The question here is at which pressure the transverse speed of sound of Mg2Si (antifluorite) reaches 4.862 km/s, to within 0.020 km/s. We answer it with PBEsol calculations in VASP. Runs were not possible at arbitrary settings. We could use 0, 2, 4 and 6 GPa and no others.

We begin at 4 GPa and obtain 4.958 km/s.

The value is too high so far. Since one result says nothing about the direction, we try a second setting, 6 GPa, and obtain 5.004 km/s.

Drawing a straight line through the last two results, we expect the target near -0.2 GPa. We take the closest setting we can, 0 GPa, and get 4.825 km/s.

A straight line through the last two runs reaches the target at about 1.2 GPa. The nearest available setting is 2 GPa, which gives 4.900 km/s.

No available setting gives a result within the tolerance. The neighbouring settings 0 GPa and 2 GPa bracket the target of 4.862 km/s, yet both miss it. Of the two, 0 GPa comes closest, at 4.825 km/s. Interpolating linearly between them, we would expect the target near 1.0 GPa.